We want a crystal with an ionisation energy of 6.68 eV, to within 0.06 eV, from a list of 8 films with (110) faces. The calculations, with PBE+D3(BJ) in GPAW, go one candidate at a time. The atomic positions and cell shapes come from an earlier relaxation with LDA, a different method from the one used for the values themselves. Earlier calculations already provide the band gap of each candidate, as listed below.

```
candidate      crystal structure                    film  band gap (eV)
SiS2(110)                  I-42d                  13.3 Å           2.36
MgO(110)                       –  8 Å, Mg at the surface           2.84
BeSe(110)            zinc blende                   3.6 Å           4.86
GaSb(110)            zinc blende                  12.8 Å           0.48
SiO2(110)                 rutile                  11.8 Å           3.91
Si2N2O(110)               Cmc2_1                   4.7 Å           3.49
Mg3Cd2O5(110)                  –  8 Å, Cd at the surface           0.92
ZnSnP2(110)                I-42d                   7.9 Å           0.65
```

Previous results for films with (110) faces point to a pattern. Those with a larger band gap tend to have a higher ionisation energy, and this pattern steers the search.

The first candidate is SiO2(110), whose ionisation energy comes out at 7.80 eV. The last result lies above the target, which calls for a smaller band gap. The candidate SiS2(110), at 2.36 eV, yields 6.67 eV. That result lies within the tolerance, which makes this crystal the one being sought. The search ends after two runs.